**Screening crystals that contain aluminium for a crystal with a given band gap**

The task is to find, among 10 crystals that contain aluminium, one whose band gap is 0.64 eV, within 0.10 eV. Candidates are calculated one after another with LDA in SIESTA. Structural relaxation was done beforehand, with rVV10. The mean atomic masses of all candidates are available beforehand and listed here:

```
candidate  structure  mean atomic mass (u)
AlB2N3           R32                    15
Al5InAsN5       P3m1                    33
AlB3Sb4         C2/m                    68
AlB2N3          C2/m                    15
AlBN2           Amm2                    16
AlB5N6         P-6m2                    14
AlBSb2          Amm2                    70
AlB3P4          C2/m                    23
AlBAs2          Amm2                    47
AlB5N6         P-62m                    14
```

Earlier results for crystals that contain aluminium show that those with a higher mean atomic mass mostly have a smaller band gap. We use this to guide the choice.

The calculation for AlBN2, our first candidate, gives a band gap of 2.69 eV. The last value is too high. A higher mean atomic mass points to AlBAs2, at 47 u, which gives 0.58 eV. The value is within the tolerance, so the search ends with this crystal after two runs.